### Screening crystals that contain silicon for a target band gap

Candidates: 9 crystals that contain silicon. Target band gap 1.87 eV ± 0.20 eV. One calculation per candidate, PBEsol, GPAW 26.7.0 with local orbitals. Input structures: relaxed with HSE06. Mean atomic mass is available for every candidate:

| candidate | mean atomic mass (u) |
|---|---|
| BeAg2SiS4 (P1) | 47.63 |
| BeCdSi2As4 (I-4) | 59.66 |
| SiN2 (Pa-3) | 18.70 |
| SiC (P3m1) | 20.05 |
| SiO2 (rutile) | 20.03 |
| SiGeN2O (Cc) | 28.95 |
| CuAgHgSiSe4 (I-4) | 89.50 |
| CdAg2SiSe2S2 (C2) | 72.29 |
| ZnCuAgSiSe4 (I-4) | 72.60 |

Earlier results for crystals that contain silicon show that a higher mean atomic mass mostly goes with a smaller band gap. This guides the choice of candidates here. Run 1, CdAg2SiSe2S2: band gap 0.53 eV. This is too low, so the next candidate has a lower mean atomic mass: BeCdSi2As4, with 59.66 u. It gives 1.07 eV. Estimate by straight line: mean atomic mass ≈ 40.95 u. Next BeAg2SiS4 (47.63 u): 1.65 eV. Below target, so lower mean atomic mass next: SiC, mean atomic mass 20.05 u, gives 1.89 eV. Accepted as the crystal looked for. Total: four runs.